Finding the strain along [0001] under uniaxial stress that gives Ga3AlAs4 (P3m1) a set mean nearest-neighbour distance

VASP 6.6.1 calculations with r2SCAN guide the search. The target is a mean nearest-neighbour distance of 2.462 Å for Ga3AlAs4 (P3m1), within 0.001 Å. We vary the strain along [0001] under uniaxial stress. Our data set gives results at 0, +1.2, +2.4 and +3.6 % only.

We start at +1.2 %. The result is 2.455 Å. Physics points the way here: stretching a crystal usually moves its atoms apart. With the value too low, we pick +3.6 %. The result is 2.462 Å. That is close enough to 2.462 Å, and we stop here after two runs.